# Finding a given transverse speed of sound within crystals of three elements

Target: a transverse speed of sound of 1.34 km/s, within 0.10 km/s. Candidates: 10 crystals of three elements. Method: PET-OMat-S in UPET 0.3.1, one candidate per run.

Each candidate's mean atomic mass is known in advance and listed below.

```json
[
  {"candidate": "RbLaSi4 (C222_1)", "mean atomic mass (u)": 56.1},
  {"candidate": "GaCuSi (half-Heusler)", "mean atomic mass (u)": 53.8},
  {"candidate": "NdAlO3 (R-3c)", "mean atomic mass (u)": 43.8},
  {"candidate": "LaAgSb2 (P4/nmm)", "mean atomic mass (u)": 122.6},
  {"candidate": "PrCdAu (P6_3/mmc)", "mean atomic mass (u)": 150.1},
  {"candidate": "Zr5CN4 (I4/m)", "mean atomic mass (u)": 52.4},
  {"candidate": "HgZnTe2 (R3m)", "mean atomic mass (u)": 130.3},
  {"candidate": "Ca2AlPd2 (Fdd2)", "mean atomic mass (u)": 64.0},
  {"candidate": "NaMnAs (P4/nmm)", "mean atomic mass (u)": 50.9},
  {"candidate": "MnFePt6 (Fm-3m)", "mean atomic mass (u)": 160.2}
]
```

In earlier results for crystals of three elements, those with a higher mean atomic mass mostly have a lower transverse speed of sound. The choice of candidate follows this trend.

1. For NaMnAs, the first candidate, the transverse speed of sound comes out as 2.45 km/s.
2. A higher mean atomic mass should lower the result, so LaAgSb2 (122.6 u) follows and gives 2.06 km/s.
3. The value exceeds the target, which points to a higher mean atomic mass. PrCdAu, with 150.1 u, gives 1.40 km/s.

With this result, the crystal sought is found after three runs.